This memo records a search for the strain along [010] under uniaxial stress at which GeSn (Imm2) reaches a volume per atom of 28.52 Å³, give or take 0.03 Å³. All runs use r2SCAN in VASP. I can run the calculation at -2, -1, 0, +1 and +2 % and at no other setting.

Starting point: 0 %, with a result of 28.84 Å³. It is known that stretching a crystal usually gives it more volume. The value I have is too high, so I stepped to −2 % on the appropriate side and obtained 28.53 Å³. That meets the target within tolerance. I ended the search after two runs.